We seek, among 11 crystals that contain nitrogen, one with a band gap of 1.10 eV (tolerance 0.08 eV). Candidates are calculated one by one with PBEsol in FLEUR MaX-R8.1. Before these calculations, the structures were relaxed with PBE.

Each candidate's mean atomic mass is already available and is listed here.

| candidate | structure | mean atomic mass (u) |
|---|---|---|
| LuScN2 | P4/mmm | 62.0 |
| TaMoN2 | P-3m1 | 76.2 |
| AlB3N4 | P3m1 | 14.4 |
| Zr3Ge3N8 | R-3m | 43.1 |
| Sc3InN4 | I4/mmm | 38.2 |
| ZrVN2 | P4/mmm | 42.5 |
| TaNbN2 | P4/mmm | 75.5 |
| Y2GaInN4 | Cm | 52.3 |
| LiZnN | half-Heusler | 28.8 |
| Al3InN4 | Pm | 31.5 |
| CdSnN2 | R3m | 64.8 |

We are guided by earlier results for crystals that contain nitrogen: where the mean atomic mass is higher, the band gap is mostly smaller.

1. The calculation for TaNbN2, taken first, gives 0.00 eV.
2. Since the value falls short of the target, we choose a lower mean atomic mass: Y2GaInN4 (52.3 u), which gives 0.79 eV.
3. A linear estimate from the last two results gives a mean atomic mass of roughly 43.2 u. The closest remaining candidate is Zr3Ge3N8, at 43.1 u, which gives 1.12 eV.

That matches the target within the tolerance, and the search is complete after three runs.